This entry determines the pressure at which CdF2 (fluorite) attains an elastic constant C12 of 116.67 GPa, within a tolerance of 2.00 GPa. The calculations use PBEsol and were run in Quantum ESPRESSO. The available settings are restricted to 0, 2.5, 5 and 10 GPa, and no intermediate values can be computed.

The initial run is made at 0 GPa. It gives 71.99 GPa. The search began at a setting at the edge of the range, where the value proved too low. This leaves settings on a single side, of which 5 GPa comes next. Its result is 94.92 GPa. According to a straight line through the last two points, the target lies at about 9.7 GPa. Of the available settings, 10 GPa is nearest. It yields 117.07 GPa. This value lies within the tolerance, so no further runs are needed.